### Biaxial strain in the (001) plane and the mean nearest-neighbour distance of Ge4SnSe5 (Cm)

For Ge4SnSe5 (Cm), which biaxial strain in the (001) plane gives a mean nearest-neighbour distance of 2.641 Å, within 0.002 Å? Each run is a PBEsol calculation in GPAW 26.7.0. The calculations can be done at -3, -2, -1 and 0 % and at no other setting.

First run: -2 %, giving 2.655 Å. Because stretching a crystal usually moves its atoms apart and the current value is too high, the next setting to try is -3 %. This yields 2.642 Å. The target was 2.641 Å. This result is within the tolerance, so the search ends.